Sought: the thickness of a film with (100) faces at which NbW2Mo3 (C2/m) has a density of states near the Fermi level of 0.642 states/eV per atom, within 0.020 states/eV per atom. Calculated with r2SCAN in VASP 6.6.1. The available settings are limited to 4.7, 9.5, 14.2 and 19 Å.

At 4.7 Å the result is 1.183 states/eV per atom.

The result of the first run, made at an end of the range, is too high. Only settings on one side are left, and 9.5 Å comes next, giving 0.715 states/eV per atom.

The step moved toward the target but fell short. At 19 Å the result is 0.583 states/eV per atom.

The target lies between the results at 9.5 Å and 19 Å, so 14.2 Å is next. It gives 0.634 states/eV per atom.

This is within the tolerance. The search is complete after four runs.